Here the density of CoSi2 (fluorite) should come out at 5.176 g/cm³, within 0.005 g/cm³. The unknown is the biaxial strain in the (111) plane. We search for it with LDA runs in SIESTA. Calculations can be run at -1.5, -1, -0.5 and 0 %, and at no other setting.

The first run is at -1 %. It gives 5.240 g/cm³.

So far the value is too high. Since stretching a crystal usually lowers its density, the search moves to 0 %. The result is 5.176 g/cm³. That is close enough to 5.176 g/cm³. The search stops after two runs.